The target is an in-plane stress of −3.7 GPa for RuBiO3 (R3c). A deviation of up to 0.8 GPa is acceptable. We change the biaxial strain in the (0001) plane and calculate with r2SCAN in VASP. Keep in mind that only a few settings are available. They are -3, -1.5, +1.5 and +3 %.

Let us start with +3 %. The result is 10.4 GPa. The current value is too high. Here the physics helps, since more stretching needs more tensile stress. The next setting is therefore −1.5 %. It gives −3.9 GPa. This is within the tolerance. So the search stops here. If we interpolate between the runs, we can go one step further. Exactly −3.7 GPa would be reached near −1.44 %.